## Adjusting uniaxial strain along z to set the band gap of KMgF3 (cubic perovskite)

The aim was a band gap of 6.92 eV for KMgF3 (cubic perovskite), with a tolerance of 0.01 eV, reached by varying the uniaxial strain along z. All runs were done in the unnamed plane-wave code at the PBE level. Runs were available for 0, +0.6, +1.2, +1.8, +2.4 and +3 %, and only for these.

The search began at 0 %, which gave 6.96 eV. Next came +1.8 %, which gave 6.83 eV. It was chosen because the first run, made at an extreme setting, had given a value that was too high, leaving settings on one side only. A linear estimate from the last two runs put the target at about +0.55 %. The run was made at +0.6 %, the closest setting available, and gave 6.92 eV. The result lay within the tolerance of the target, so no further runs were made.